# Finding a crystal with a chosen minimum direct gap among crystals of three elements

We have 8 crystals of three elements and want the one whose minimum direct gap is 3.7 eV, give or take 0.1 eV. Each candidate is calculated separately with PBE+rVV10L in VASP. The crystal structures were relaxed beforehand with PBE, not with the method used for these values. The mean atomic mass is already known for every candidate, as listed below.

```
candidate  structure  mean atomic mass (u)
CaTiO3        I4/mcm                    27
Zr3HfO8        I-42m                    48
MgSnO3           R-3                    38
Si3SnO8         Fmm2                    28
Ge3Sn2Te5       C2/m                   109
MgSiO3           R-3                    20
MgGeO3           R-3                    29
LiAg3Br4        C2/m                    81
```

What helps in picking candidates is that, for crystals of three elements, earlier results mostly pair a higher mean atomic mass with a smaller minimum direct gap. Starting with LiAg3Br4, the result is 1.2 eV. Too low. A lower mean atomic mass should help, so MgSnO3 is next, with a mean atomic mass of 38 u, and it gives 2.8 eV. We are below the target, so I chose MgSiO3, which has a lower mean atomic mass (20 u). The calculation gives 5.8 eV. Drawing a straight line through the last two points, the target sits near a mean atomic mass of 33 u. The closest remaining crystal is MgGeO3, at 29 u, which gives 3.7 eV. So this crystal is the one, found after four runs.